For Sc2AlInN4 (Pmmm), the aim is to find the pressure at which the lattice parameter a becomes 3.03 Å, within 0.01 Å. This was done with PET-MAD-S 1.6, using UPET. Keep in mind that we can run it at 0, 5, 10, 15 and 20 GPa, and at no other setting.

I started at 15 GPa, which gave 3.05 Å. The value so far is too high. Since pressure usually shortens the lattice parameters, the next setting belongs on the side that corrects this, so I tried 20 GPa, which gives 3.03 Å. That meets the target within the tolerance, so there was no need to go further. In all, the search used two runs.